What we set out to find was the pressure that brought the density of TiSnPb2O6 (Pmm2) to 8.58 g/cm³ within 0.03 g/cm³, using PBEsol calculations in SIESTA. Only the settings 0, 2, 4, 6 and 8 GPa are admissible for the calculations.

The first run, at 0 GPa, gave 8.42 g/cm³.

At this point the value was too low. We knew that pressure raises the density, so we moved to 2 GPa, which gave 8.56 g/cm³.

With 8.56 g/cm³ at 2 GPa, the target was met. That took two runs in total.